Target: a density of 10.52 g/cm³ for ZrHfPdPtSi2 (Pmc2_1), within 0.01 g/cm³. The setting varied is biaxial strain in the (010) plane, and the density is calculated with CHGNet 0.3.0 using the chgnet package. Only the following settings can be checked: -0.8, 0, +0.8 and +1.6 %.

The first run, at +0.8 %, gives 10.48 g/cm³.
Current result: too low. It is known that stretching a crystal usually lowers its density. That points to -0.8 %, which gives 10.56 g/cm³.
On a linear estimate the target lies at about 0.00 %. Running at the nearest available setting, 0 %, yields 10.53 g/cm³.
Since this is within tolerance, the search ends after three runs.